**Searching films that contain aluminium for a target ionisation energy**

Among 10 films that contain aluminium, we seek one whose ionisation energy is 5.6 eV, to within 0.1 eV. Runs in GPAW 26.7.0 with HSE06@PBE give the ionisation energy candidate by candidate. The crystal structures come from an earlier relaxation with r2SCAN. From earlier calculations, the candidates have the following band gaps:

| candidate | crystal structure | film | band gap (eV) |
|---|---|---|---|
| InAlSb2(11-20) | R3m | 11.2 Å | 1.11 |
| Al2GaAs2P(11-20) | P3m1 | 7.9 Å | 1.88 |
| AlInO3(11-20) | R3c | 10.3 Å | 3.38 |
| Al2PN(010) | Cm | 10.4 Å | 3.32 |
| Al2InSb3(11-20) | P3m1 | 8.9 Å | 1.36 |
| Al3As2P(100) | I-4m2 | 8.0 Å | 1.94 |
| AlP(10-10) | wurtzite | 16.7 Å | 2.57 |
| GaAlSb2(010) | Pmc2_1 | 7.5 Å | 1.32 |
| Al2GaInSb2P2(010) | Cm | 8.3 Å | 1.48 |
| KAlMo2O8(10-10) | P-3m1 | 4.9 Å | 2.01 |

Among films that contain aluminium, earlier results show that a larger band gap mostly goes with a higher ionisation energy. This guides the choice.

The first calculation treats AlInO3(11-20) and yields 7.8 eV.

Since the value is too high, we choose Al2GaInSb2P2(010), whose band gap is smaller at 1.48 eV. Its result is 5.0 eV.

From a straight line through the last two points, the target falls at a band gap of about 1.89 eV. We take Al2GaAs2P(11-20) (1.88 eV), the nearest one left, and get 5.8 eV.

No candidate is left to try in the range that matters. The rule guiding the search, together with the results so far, puts the band gap of the wanted crystal between 1.48 eV and 1.88 eV. The closest value so far is 5.8 eV, for Al2GaAs2P(11-20). The search ends here.